Finding the wanted Grüneisen parameter among crystals that contain selenium

This exercise looks for a Grüneisen parameter of 1.858, within 0.060, among 10 crystals that contain selenium. Candidates are run one after the other with PBEsol in VASP.

Previous calculations provide the shear modulus of each candidate. The table lists them.

| candidate | shear modulus (GPa) |
|---|---|
| MgPbTeSe (R3m) | 26.3 |
| MgCdSeS (P3m1) | 15.8 |
| MgGeSe3 (R-3) | 21.4 |
| Mg5Se4S (Immm) | 46.2 |
| MgHgTeSe (Pmm2) | 13.3 |
| Mg2TeSe (Cm) | 12.4 |
| LiYSe2 (R-3m) | 28.2 |
| MgCdSe2 (R3m) | 15.1 |
| SrPb3Se4 (Pm-3m) | 27.2 |
| Cu2ZnSnSe4 (I-42m) | 25.0 |

The search is guided by earlier results for crystals that contain selenium: where the shear modulus is higher, the Grüneisen parameter is mostly larger too. First we calculate MgCdSe2: the Grüneisen parameter is 0.468. The value is too low. SrPb3Se4, with a higher shear modulus of 27.2 GPa, comes next and gives 2.276. Drawing a straight line through the last two results gives a shear modulus of about 24.4 GPa for the target. Next, then, is Cu2ZnSnSe4 (25.0 GPa), with 0.848. The last two results, joined by a straight line, point to a shear modulus near 26.6 GPa. Running MgPbTeSe, whose shear modulus of 26.3 GPa is the nearest among those left, gives 1.863. The result matches the target of 1.858, so this is the crystal sought. The search ends after four runs.